Calculations with r2SCAN in VASP serve to establish the strain along [001] under uniaxial stress at which BaO2 (I4/mmm) attains a minimum direct gap of 2.661 eV, within 0.006 eV. The available runs are restricted to the settings -3, -2, -1 and 0 %.

Starting at −1 %, the calculation returns 2.704 eV. This is above the target, and a single run does not show in which direction to move. A second run is therefore made at −2 %. It gives 2.664 eV. The run at −2 % gives 2.664 eV and thus meets the target of 2.661 eV, after two runs.